For CrInO3 (R3c), the aim is to find the biaxial strain in the (10-10) plane at which the in-plane stress comes to −5.3 GPa within 0.5 GPa. Calculations with PBE, carried out in Quantum ESPRESSO, settle the matter. At our disposal are runs at the settings -2, -1, +1 and +2 % and at no others, and it is within this set that the answer has to be found.

The first run, at −1 %, gives −2.8 GPa. It is known that more stretching needs more tensile stress. With the current value too high, this fixes the side on which the search must continue, and the run with −2 % returned −5.5 GPa. With this value inside the tolerance, the search comes to an end. If one interpolates between the runs, the value of exactly −5.3 GPa corresponds to about −1.93 %.